This search targets a density of 8.975 g/cm³ (within 0.008 g/cm³) for In2Co (Fddd) by varying the strain along [001] under uniaxial stress. All runs use HSE06 in the unnamed code. The settings available to me were -1.5, -0.75, 0, +0.75 and +1.5 %, and I have no results in between.

My first run, at 0 %, gives 8.917 g/cm³. At this point my result was too low. It is known that stretching a crystal usually lowers its density, so the next setting I chose was −1.5 %, and it yielded 8.992 g/cm³.

With the target bracketed by −1.5 % and 0 %, I try −0.75 %, which lies between the two, and find 8.954 g/cm³. I could not find a setting that reaches 8.975 g/cm³ within the tolerance. The neighbouring settings −1.5 % and −0.75 % bracket the target, yet both miss it. I report −1.5 % as the closest, at 8.992 g/cm³, and a straight line between the two results crosses the target at roughly −1.16 %.

All calculations described above appear in the following table, in the order they were made.

```
strain (%)  density (g/cm³)
0                     8.917
−1.5                  8.992
−0.75                 8.954
```